The search covers 11 crystals that contain chromium. The goal is a density of states near the Fermi level of 0.549 states/eV per atom, within 0.040 states/eV per atom. Each candidate is calculated in turn with PBEsol in VASP. The mean nearest-neighbour distance of each candidate is known from earlier calculations. The table lists it.

```json
[
  {"candidate": "MnCr2Co", "structure": "P3m1", "mean nearest-neighbour distance (Å)": 2.4265},
  {"candidate": "Cr6PdIr", "structure": "P-6m2", "mean nearest-neighbour distance (Å)": 2.4721},
  {"candidate": "HfCrC2", "structure": "P4/mmm", "mean nearest-neighbour distance (Å)": 2.1524},
  {"candidate": "MnCrB8", "structure": "P2/m", "mean nearest-neighbour distance (Å)": 1.7789},
  {"candidate": "Zn2CrFe", "structure": "P4/mmm", "mean nearest-neighbour distance (Å)": 2.5400},
  {"candidate": "CrSiPb", "structure": "C2", "mean nearest-neighbour distance (Å)": 2.5693},
  {"candidate": "Cr2AlB2", "structure": "Cmmm", "mean nearest-neighbour distance (Å)": 2.0096},
  {"candidate": "Cr2AlSi", "structure": "P6_3/mmc", "mean nearest-neighbour distance (Å)": 2.5236},
  {"candidate": "SmCrGe3", "structure": "P6_3/mmc", "mean nearest-neighbour distance (Å)": 2.5672},
  {"candidate": "Ti4Cr2CN", "structure": "P-3m1", "mean nearest-neighbour distance (Å)": 2.2311},
  {"candidate": "CrGe", "structure": "NiAs type", "mean nearest-neighbour distance (Å)": 2.4631}
]
```

For crystals that contain chromium, earlier results link mean nearest-neighbour distance and density of states near the Fermi level. A larger mean nearest-neighbour distance usually comes with a higher density of states near the Fermi level. The next candidate is chosen on this basis.

The search starts with Ti4Cr2CN. The result is 0.688 states/eV per atom. The result lies above the target. Next is HfCrC2, with a smaller mean nearest-neighbour distance of 2.1524 Å. It gives 0.567 states/eV per atom. This crystal matches the target. The search ends after two runs.